The target is a work function of 4.334 eV, within 0.060 eV. The candidates are 12 films that contain zirconium. They are calculated one after the other with PBEsol in Quantum ESPRESSO.

We start from earlier calculations of the mean nearest-neighbour distance. The table gives it for every candidate.

```
candidate,crystal structure,film,mean nearest-neighbour distance (Å)
Zr3Ti2(0001),–,"13 Å, Ti at the surface",2.941
ZrTiSiGe(010),P2_1/m,7.4 Å,2.543
Zr3CN2(001),I4/mmm,6.9 Å,2.243
Zr2ZnPd(110),P4/mmm,9.5 Å,2.806
ZrTiSi2(010),Pmc2_1,15.4 Å,2.512
ZrMoP2(11-20),P-6m2,4.9 Å,2.447
ZrNb3(010),Cmmm,7.2 Å,2.812
ZrRuAs(10-10),P-62m,17.0 Å,2.576
ZrPtSi2(100),Pmn2_1,8.1 Å,2.525
Zr4HfN5(010),Immm,4.5 Å,2.206
ScZrCu2(110),P4/mmm,9.0 Å,2.640
ZrHfN2(100),Pmmn,4.7 Å,2.096
```

Earlier results for films that contain zirconium show that a larger mean nearest-neighbour distance mostly goes with a larger work function. This guides the choice among these candidates. We start with ZrRuAs(10-10), which gives 3.731 eV. This is too low. The next candidate should have a larger mean nearest-neighbour distance. ZrNb3(010), at 2.812 Å, gives 4.546 eV. By a linear estimate, the target corresponds to a mean nearest-neighbour distance of about 2.751 Å. Among those left, Zr2ZnPd(110) (2.806 Å) is closest. The calculation gives 4.304 eV. The result matches the target within the tolerance. The search ends with this crystal after three runs.